We now seek, among 11 crystals of space group P3m1, a crystal with a formation energy of -0.387 eV/atom, allowing 0.050 eV/atom. The formation energy is obtained with PBEsol in ABINIT 10.8.3 for one candidate after another.

We begin from the volume per atom of the candidates, available from earlier calculations and listed below.

```json
[
  {"candidate": "Al6SbAs4P", "volume per atom (Å³)": 23.38},
  {"candidate": "Al6As5P", "volume per atom (Å³)": 22.47},
  {"candidate": "Mg4SiSnO8", "volume per atom (Å³)": 11.31},
  {"candidate": "AlGa2Sb2As", "volume per atom (Å³)": 26.61},
  {"candidate": "GaIn2Sb2P", "volume per atom (Å³)": 29.47},
  {"candidate": "In2BP3", "volume per atom (Å³)": 20.62},
  {"candidate": "CdSnTeSe", "volume per atom (Å³)": 32.72},
  {"candidate": "AlGa2P3", "volume per atom (Å³)": 20.24},
  {"candidate": "GaIn2N3", "volume per atom (Å³)": 14.15},
  {"candidate": "YAlN2", "volume per atom (Å³)": 14.10},
  {"candidate": "CaGaSiH", "volume per atom (Å³)": 16.47}
]
```

Among crystals of space group P3m1, a larger volume per atom has mostly gone together with a higher formation energy in earlier results, and the search makes use of this. We begin with GaIn2Sb2P and obtain -0.093 eV/atom. The result lies above the target. We therefore turn to a crystal with a smaller volume per atom, namely AlGa2Sb2As (26.61 Å³), and obtain -0.189 eV/atom. A linear estimate from the last two results places the target near a volume per atom of 20.71 Å³. The closest candidate left is In2BP3, with 20.62 Å³. It yields 0.113 eV/atom. Against expectation, In2BP3 ends up further from the target. The volume per atom is a guide, not a law, and the search continues. Since the value is too high, the next candidate is CaGaSiH, with a smaller volume per atom of 16.47 Å³. Its result is -0.431 eV/atom. Since the result is within the tolerance, the search has found its crystal.